Screening crystals that contain tungsten for a target value of the effective hole mass

Using PBE in GPAW 26.7.0, the effective hole mass is calculated for one candidate after another, in order to find which of 12 crystals that contain tungsten reaches 0.667 mₑ within 0.020 mₑ. The geometries used here come from a relaxation carried out beforehand with PBE+D3(BJ). The table below lists the band gap of each candidate, as obtained in earlier calculations.

| candidate | structure | band gap (eV) |
|---|---|---|
| WMoSe4 | P-3m1 | 0.8 |
| W2SeS3 | Cm | 0.9 |
| WMoTeSe3 | Pmc2_1 | 0.7 |
| W4Se7S | P3m1 | 0.7 |
| WMo3S8 | Pmm2 | 0.8 |
| WMoTeSe3 | P2/m | 0.7 |
| WMoO4 | Cm | 0.8 |
| WMoSe4 | P-6m2 | 0.8 |
| W4Te3Se5 | P3m1 | 0.5 |
| WMo3S8 | P-6m2 | 0.8 |
| W4SeS7 | P3m1 | 0.7 |
| WMoS4 | P-6m2 | 0.8 |

The choice is guided by earlier results for crystals that contain tungsten: where the band gap is larger, the effective hole mass mostly takes a smaller value.

For WMo3S8 (Pmm2), the first candidate, the calculation gives 0.700 mₑ.

To lower the result, the search moves to a larger band gap: W2SeS3, with 0.9 eV, gives 0.679 mₑ.

This crystal therefore satisfies the condition, and the search ends after two runs.